Runs with LDA in GPAW are made on 13 crystals of space group P6/mmm, one candidate at a time, to find one with a density of states near the Fermi level of 0.292 states/eV per atom to within 0.050 states/eV per atom. The geometries used here come from an earlier relaxation with PBEsol. Each candidate's mean atomic mass is already on hand and is given in the table below.

| candidate | mean atomic mass (u) |
|---|---|
| YCu5 | 67.77 |
| LaIr5 | 183.34 |
| LaCu5 | 76.11 |
| LaRh5 | 108.91 |
| Li4CuAsF3 | 24.80 |
| LaCo5 | 72.26 |
| CdN2 | 46.81 |
| Si2Sn | 58.29 |
| BaSi2 | 64.50 |
| LaCu2 | 88.67 |
| YCo5 | 63.93 |
| NbB2 | 38.18 |
| FeGe | 64.24 |

The choice is steered by earlier results for crystals of space group P6/mmm, in which mean atomic mass and density of states near the Fermi level mostly rise together, a higher mean atomic mass going with a higher density of states near the Fermi level.

1. We begin with YCu5. Its density of states near the Fermi level is calculated as 0.559 states/eV per atom.
2. Above target, hence a candidate with a lower mean atomic mass: CdN2, with 46.81 u, giving 0.265 states/eV per atom.

This is the crystal we were looking for, so the search stops here.